This part of the data set records a search for the pressure that brings the volume per atom of Mg3Zn2CdO6 (P3m1) to 9.76 Å³, to within 0.02 Å³, using calculations with PBEsol in the unnamed plane-wave code. The settings available for runs are 0, 2.5, 5 and 7.5 GPa, and each run uses exactly one of them.

The first run, at 7.5 GPa, gives 9.63 Å³. The value so far was too low, and since pressure lowers the volume per atom, the search moved to 2.5 GPa, which gave 9.90 Å³. A linear estimate from the last two runs places the target near 5.1 GPa, so the next run is made at the nearest available setting, 5 GPa. It yields 9.76 Å³. That result lies close enough to the target of 9.76 Å³, and no further runs were needed.